We have 11 crystals of two elements and want the one whose Fermi velocity is 5.6 ×10⁵ m/s, give or take 0.2 ×10⁵ m/s. Each candidate is calculated separately with LDA in Elk 10.4.9. The crystal structures were relaxed beforehand with PBE+D3(BJ), not with the method used for these values. The mean atomic mass is already known for every candidate, as listed below.

```
candidate           mean atomic mass (u)
NbTe2 (CdI2 type)                 116.04
BiTe (rock salt)                  168.29
CuBr2 (P4/mmm)                     74.45
CuCl2 (P4/mmm)                     44.82
InSe (zinc blende)                 96.90
PdPb2 (I4/mmm)                    173.61
PdAs2 (I4/mmm)                     85.42
CuI2 (P4/mmm)                     105.78
TaS2 (CdI2 type)                   81.69
VTe2 (CdI2 type)                  102.05
Ca2P (R-3m)                        37.04
```

What helps in picking candidates is that, for crystals of two elements, earlier results mostly pair a higher mean atomic mass with a higher Fermi velocity. I started with CuCl2, which gives 4.1 ×10⁵ m/s. To bring the value up, the next candidate needs a higher mean atomic mass. That is CuBr2, with 74.45 u, which gives 4.6 ×10⁵ m/s. That is too low, so the next candidate should have a higher mean atomic mass: InSe, with 96.90 u. It gives 4.8 ×10⁵ m/s. Too low. A higher mean atomic mass should help, so CuI2 is next, with a mean atomic mass of 105.78 u, and it gives 5.6 ×10⁵ m/s. So this crystal is the one, found after four runs.